The question here is which of 8 crystals that contain vanadium has a degree of spin polarisation near the Fermi level of 100.8 %, within 2.0 %. The degree of spin polarisation near the Fermi level is calculated with PW91 in VASP, one candidate at a time. We already have the volume per atom of every candidate from earlier calculations. These values are:

| candidate | volume per atom (Å³) |
|---|---|
| ZrHfVO6 (P3m1) | 10.352 |
| VSnPbC (P3m1) | 21.360 |
| Li2VF6 (P-31m) | 10.413 |
| VMn2Si (Heusler) | 11.367 |
| VCo2Si (Heusler) | 11.403 |
| VFe2Si (Heusler) | 11.132 |
| VOs2Si (Heusler) | 13.452 |
| VCo2Sn (Heusler) | 13.650 |

Among crystals that contain vanadium, a larger volume per atom has mostly gone with a lower degree of spin polarisation near the Fermi level in earlier results. We use this to pick the next candidate.

1. Starting with VMn2Si, we obtain 42.7 %.
2. The value lies below the target. The next candidate, ZrHfVO6, has a smaller volume per atom of 10.352 Å³ and yields 100.0 %.

The search therefore ends with this crystal.